## Search over biaxial strain in the (001) plane for the target mean nearest-neighbour distance of MgAuSb (half-Heusler)

For MgAuSb (half-Heusler), the biaxial strain in the (001) plane is varied until the mean nearest-neighbour distance equals 2.792 Å within 0.001 Å. Each run is an r2SCAN calculation in VASP. Calculations can be carried out for -2, -1, 0, +1 and +2 % only, and at no other setting.

A first calculation at -2 % returns 2.790 Å.

Stretching a crystal usually moves its atoms apart. With the value too low, this points to -1 % as the next setting. Result: 2.796 Å.

The results for the adjacent settings -2 % and -1 % enclose 2.792 Å, yet each lies outside the tolerance. The closest result belongs to -2 % and amounts to 2.790 Å. Joining the two results by a straight line gives an estimate of about -1.7 % for the target.